The aim is to identify, among 9 aluminium vacancies, a crystal whose defect formation energy is 2.209 eV within 0.400 eV. Candidates are calculated sequentially with PBE, using the unnamed code. The table below lists the outward shift of the neighbours of each candidate, taken from earlier calculations.

| candidate | crystal structure | defect | mean outward shift of neighbours (Å) |
|---|---|---|---|
| TaAlN2O | Cc | Al vacancy, cell of 39 atoms | 0.2 |
| Al4Ni3 | C2/m | Al vacancy (site 1 of 2), cell of 34 atoms | -0.1 |
| Al2S3 | P6_1 | Al vacancy (5-fold site), cell of 29 atoms | -0.1 |
| Sc2Al2InN5 | Cm | Al vacancy (6-fold site), cell of 29 atoms | 0.2 |
| Al3InO6 | R3 | Al vacancy (site 1 of 3), cell of 39 atoms | 0.2 |
| AlCuSiSe4 | I-4 | Al vacancy, cell of 34 atoms | -0.4 |
| AlGaGeO5 | Pc | Al vacancy (5-fold site), cell of 31 atoms | 0.1 |
| Al5NiPt2Ru2 | P4mm | Al vacancy (next to 6 Al, 4 Pt and 4 Ru), cell of 39 atoms | 0.0 |
| MgAlAu2 | P6_3/mmc | Al vacancy, cell of 31 atoms | 0.0 |

Within aluminium vacancies, earlier results associate a larger outward shift of the neighbours mostly with a higher defect formation energy, which guides the choice.

The first candidate is the Al vacancy in Al5NiPt2Ru2, with a calculated defect formation energy of 2.984 eV. Since the value exceeds the target, the search moves to a smaller outward shift of the neighbours and takes the Al vacancy in Al4Ni3 (-0.1 Å). Its result is 2.353 eV. This lies within the tolerance, which identifies this crystal as the one sought.